# Films with (100) faces: search for a set ionisation energy

Among 12 films with (100) faces, a crystal with an ionisation energy of 3.8 eV, within 0.1 eV, was sought. Candidates were calculated one after another with optB88-vdW in CP2K. Before these calculations, all structures had been relaxed using PBEsol.

Values of the band gap, taken from earlier calculations, were available for all candidates and are listed below.

```
candidate        crystal structure                    film  band gap (eV)
Sr2ZnAsP(100)               Cmc2_1                   6.3 Å            0.2
ZrTiO4(100)                 Pmn2_1                   3.9 Å            4.2
Hf3Se2O4(100)                    –  8 Å, Se at the surface            0.9
ZnCd4Se3S2(100)               Imm2                   6.2 Å            1.7
Hf3S2O4(100)                     –   8 Å, S at the surface            1.6
Ga3SbAs2(100)                 Imm2                   8.2 Å            0.9
CsScF4(100)                  I-4m2                   8.1 Å            6.3
Si2Ge(100)                    C2/m        11.7 Å, H-capped            1.1
Zn5TeSe2S2(100)               Imm2                   8.0 Å            1.5
HfO2(100)                        –   7 Å, O at the surface            3.7
Li2SnO3(100)                Cmc2_1                  15.1 Å            2.5
Al2InP3(100)                 I-4m2                   7.9 Å            1.4
```

Earlier results for films with (100) faces had shown that those with a larger band gap mostly had a higher ionisation energy. This guided the choice of candidates.

Zn5TeSe2S2(100) was calculated first and gave 5.4 eV.

This was too high, so a crystal with a smaller band gap came next: Sr2ZnAsP(100), with 0.2 eV. It gave 3.8 eV.

The result matched the target of 3.8 eV within the tolerance, so this crystal was the one sought.